**Screening crystals of space group Immm by bulk modulus**

Which of 14 crystals of space group Immm has a bulk modulus of 45.12 GPa, within 9.00 GPa? The bulk modulus is calculated with PET-OMAD-S in UPET, one candidate at a time. Known values of the mean nearest-neighbour distance, from earlier calculations:

| candidate | mean nearest-neighbour distance (Å) |
|---|---|
| Ti3C2N | 2.125 |
| GaIn3Te3Se | 2.907 |
| Sn3SbAs2 | 2.855 |
| Hf2TaC3 | 2.255 |
| Ta3NbSiC3 | 2.228 |
| WSi3O8 | 1.804 |
| Zr3Hf2C2N3 | 2.265 |
| Pb3SeS2 | 2.953 |
| ScHf2N3 | 2.235 |
| Ti2SiGe | 2.603 |
| WSn3O8 | 2.015 |
| CoW2B2 | 2.099 |
| WGe3O8 | 1.926 |
| ZrTi2N3 | 2.119 |

Among crystals of space group Immm, a larger mean nearest-neighbour distance has mostly gone with a lower bulk modulus in earlier results. The choice follows this trend. The first candidate is WSi3O8, with a bulk modulus of 275.84 GPa. Since the value is too high, Sn3SbAs2 is tried next for its larger mean nearest-neighbour distance of 2.855 Å. It gives 60.71 GPa. Linear estimate: a mean nearest-neighbour distance of about 2.931 Å. Nearest remaining candidate: Pb3SeS2, at 2.953 Å. Result: 51.62 GPa. This is the crystal that was looked for, so the search ends.